At which biaxial strain in its plane does the ionisation energy of Sb2Te2O (single layer) reach 4.60 eV, within 0.01 eV? Calculations with PBE+D3(BJ) in CP2K answer this. Relaxation of the structures was done earlier, using PBE. Only -1.5, -0.75, 0, +0.75 and +1.5 % are possible as settings for the runs.

At +0.75 %, the first value is 4.67 eV.

Too high so far. To learn the direction, a second run is made at 0 %, giving 4.64 eV.

A straight line through the last two points crosses the target at about -1.00 %. Of the available settings, -0.75 % is nearest. It gives 4.60 eV.

That lies within the tolerance around the target of 4.60 eV. The search stops here.